**MnBr2 (R-3m): biaxial strain in the (001) plane required for a target mean nearest-neighbour distance**

Calculations with r2SCAN+rVV10 in the unnamed plane-wave code serve to find the biaxial strain in the (001) plane at which the mean nearest-neighbour distance of MnBr2 (R-3m) equals 2.6861 Å within 0.0010 Å. Runs could be performed at -0.8, 0, +0.8 and +1.6 % and at no other settings.

The first run, at 0 %, gives 2.6785 Å.

The result is too low, and because stretching a crystal usually moves its atoms apart, the search moves to +0.8 %, where the value is 2.6856 Å.

The search thus ends after two runs, the target of 2.6861 Å being met within the tolerance.